Which biaxial strain in the (0001) plane brings the density of Te (P3_221) to 6.601 g/cm³ within 0.006 g/cm³? Runs with PBE+D3(BJ) in GPAW 26.7.0 answer this. Calculations exist for -0.5, 0, +0.5 and +1 % and for no other settings.

We start at +0.5 %. The result is 6.639 g/cm³.

So far the result is too high. We know that stretching a crystal usually lowers its density. This points to +1 %, which gives 6.599 g/cm³.

This lies within the tolerance of the target. The search took two runs.

For exactly 6.601 g/cm³, interpolation gives about +0.975 %.